## Screening films with (010) faces that contain selenium for a specified surface energy

To find a crystal with a surface energy of 0.170 J/m², within 0.020 J/m², among 11 films with (010) faces that contain selenium, the candidates are calculated successively with PBEsol in GPAW. For each candidate, the mean nearest-neighbour distance has been determined in earlier calculations. These values are collected below.

```
candidate	crystal structure	film	mean nearest-neighbour distance (Å)
GeSnTeSe(010)	R3m	8.4 Å	2.6781
Ga2SeS2(010)	Cc	9.8 Å	2.3086
Mg2SeS(010)	Pmmn	5.3 Å	2.5724
PdSeS(010)	P2_12_12_1	8.7 Å	2.2664
SnPb2TeSe2(010)	Imm2	6.2 Å	2.8269
BaTiAg2Se4(010)	I222	7.5 Å	2.5389
Ge5Te2Se2S(010)	Cm	8.0 Å	2.5950
BaSeS(010)	Cc	9.6 Å	2.5269
ZnCd3Se2S2(010)	Cm	10.3 Å	2.4276
Cd5Te4Se(010)	R3m	9.1 Å	2.7088
TiSe(010)	Pnma	3.4 Å	2.5401
```

In earlier results for films with (010) faces that contain selenium, the mean nearest-neighbour distance and the surface energy mostly move in opposite directions, those with a larger mean nearest-neighbour distance having a lower surface energy. This serves as a guide to the choice. The search begins with Ge5Te2Se2S(010), whose surface energy is calculated to be 0.310 J/m². The result lies above the target. A candidate with a larger mean nearest-neighbour distance is therefore selected, namely Cd5Te4Se(010), at 2.7088 Å, and its calculation yields 0.265 J/m². Being too high, this value points to a crystal with a larger mean nearest-neighbour distance. SnPb2TeSe2(010), with 2.8269 Å, is calculated next and gives 0.159 J/m². This crystal is therefore the one sought, and the search ends.